Which of 8 crystals that contain gallium has an elastic constant C13 of 38.80 GPa, within 1.00 GPa? The elastic constant C13 is calculated with PBEsol in SIESTA 5.4.2, one candidate at a time. Earlier calculations give the mean nearest-neighbour distance for each candidate, as listed below.

```
candidate,mean nearest-neighbour distance (Å)
GaBSbAs (P3m1),2.28
GaTlCu2S4 (I-42m),2.33
Mg2GaCuSe4 (I-42m),2.48
AlGa2P3 (I-4m2),2.37
Sc2AlGaO6 (R3),1.94
AlGa2SbP2 (P3m1),2.41
NaGaSe2 (I4/mcm),2.64
AlGa2As3 (I-4m2),2.47
```

Earlier results for crystals that contain gallium show that those with a larger mean nearest-neighbour distance mostly have a lower elastic constant C13. This guides the choice of the next candidate. AlGa2P3 is calculated first. The result is 61.08 GPa. That is too high, so the next candidate has a larger mean nearest-neighbour distance: Mg2GaCuSe4, with 2.48 Å. It gives 47.43 GPa. Since the value is too high, NaGaSe2 is chosen next for its larger mean nearest-neighbour distance, 2.64 Å. It gives 13.37 GPa. The search ends without a match. Based on the results so far and the rule that guided the search, the wanted crystal should have a mean nearest-neighbour distance between 2.48 Å and 2.64 Å. None of the untried candidates falls in that range. The closest result was that of Mg2GaCuSe4, at 47.43 GPa.